This entry seeks the biaxial strain in the (111) plane at which LaAlO3 (cubic perovskite) has an in-plane stress of −5.908 GPa. A deviation of 1.000 GPa is accepted. The runs use MACE-MPA-0 in MACE. The permitted settings are -2.4, -1.2, +1.2 and +2.4 %. Runs at other settings are not possible.

Starting at −2.4 % gives a value of −11.590 GPa. The result up to now is too low. The relevant fact is that more stretching needs more tensile stress. This points toward +1.2 %. At +1.2 % the value is 5.064 GPa.

Drawing a straight line through the last two results gives about −1.2 %. The closest setting available is −1.2 %. It yields −5.532 GPa. The tolerance is met. The search is complete after three runs.

All runs described above appear in the following table. They are given in the order of execution.

| strain (%) | in-plane stress (GPa) |
|---|---|
| −2.4 | −11.590 |
| 1.2 | 5.064 |
| −1.2 | −5.532 |